## The band gap of crystals with the wurtzite structure and a search for a target value

Using Quantum ESPRESSO with PBE+D3(BJ), the band gap is calculated for one candidate at a time, to find which of 11 crystals with the wurtzite structure has a value of 2.1 eV, within 0.2 eV. Before these calculations, the crystal structures were relaxed with PBEsol, which is another method. The table below lists the known mean atomic mass for each of the candidates.

| candidate | mean atomic mass (u) |
|---|---|
| InN | 64 |
| AgCl | 72 |
| ZnO | 41 |
| CdTe | 120 |
| AlN | 20 |
| MgTe | 76 |
| BN | 12 |
| GaN | 42 |
| InSi | 71 |
| HgTe | 164 |
| SnC | 65 |

Among crystals with the wurtzite structure, the band gap has mostly been found to decrease as the mean atomic mass becomes higher in earlier results, so this helped decide which candidate to try next.

For the first candidate, InSi, the calculated band gap is 0.0 eV.

The value is too low. The next choice is therefore AlN, which has a lower mean atomic mass of 20 u, and its result is 4.2 eV.

A linear estimate points to a mean atomic mass of about 46 u. Among the remaining crystals, GaN is closest (42 u). For it, 2.0 eV is found.

The result is within the tolerance, which means this crystal is the answer, found after three runs.